Among 12 crystals of three elements, one with a band gap of 0.969 eV (within 0.090 eV) is sought. Candidates are calculated one after the other with PBE+D3(BJ) in GPAW 26.7.0. Prior to these calculations, the geometries were relaxed using another method, PBEsol.

The following table lists the mean atomic mass of the candidates, which is known beforehand.

| candidate | mean atomic mass (u) |
|---|---|
| Bi3Se4Br (C2/m) | 128 |
| SiGe5N8 (R-3m) | 36 |
| Ca2AlSb (Amm2) | 57 |
| Al2TeC (R3m) | 48 |
| AlNO4 (P3_221) | 17 |
| GaAlAs2 (R3m) | 62 |
| Ag6SiSb (Pmm2) | 100 |
| LiSbTe2 (P-3m1) | 96 |
| HgPbSe2 (P4/mmm) | 141 |
| AlIn2P3 (Imm2) | 58 |
| MgSiN2 (R3m) | 20 |
| Cd2AsCl (R3m) | 84 |

Among crystals of three elements, band gap mostly falls as mean atomic mass rises according to earlier results. This trend was used to pick the next candidate.

The first candidate is SiGe5N8, for which a band gap of 2.239 eV is obtained. This is too high, so a crystal with a higher mean atomic mass is taken next: AlIn2P3, with a mean atomic mass of 58 u. It gives 1.417 eV. Taking the last two results as a straight line, the target corresponds to a mean atomic mass of roughly 70 u. GaAlAs2 (62 u) is the nearest remaining candidate, and 0.941 eV is obtained for it. The search therefore stops here, since this is the crystal that was sought.